Among 14 crystals that contain tungsten, the one with a formation energy of 0.5110 eV/atom, within 0.1000 eV/atom, is sought. The formation energy is calculated for one candidate at a time, with PBEsol in the unnamed code. The table below gives the known mean atomic mass of every candidate.

| candidate | mean atomic mass (u) |
|---|---|
| NiW (P4/mmm) | 121.3 |
| WMo2N3 (Cmc2_1) | 69.6 |
| WC (wurtzite) | 97.9 |
| BaCaW2O8 (I-4) | 56.1 |
| NaWO3 (cubic perovskite) | 51.0 |
| W4Mo (R-3m) | 166.3 |
| TaAl6W (C2/m) | 65.8 |
| Ni2W (Cmcm) | 100.4 |
| HfWO5 (Pmc2_1) | 63.2 |
| NbAlRhW (P4mm) | 101.7 |
| AgW2 (CdI2 type) | 158.5 |
| NbWO5 (Pmc2_1) | 51.0 |
| WMo2 (I4/mmm) | 125.2 |
| HfTi2WSi4 (Pmm2) | 71.3 |

The choice is guided by earlier results for crystals that contain tungsten. In these, a higher mean atomic mass mostly went with a higher formation energy. For WMo2, taken first, a formation energy of -0.0094 eV/atom is found. The value is too low. The next candidate, AgW2, has a higher mean atomic mass (158.5 u). For it, 0.5380 eV/atom is obtained. The target of 0.5110 eV/atom is met by this crystal. The search stops here.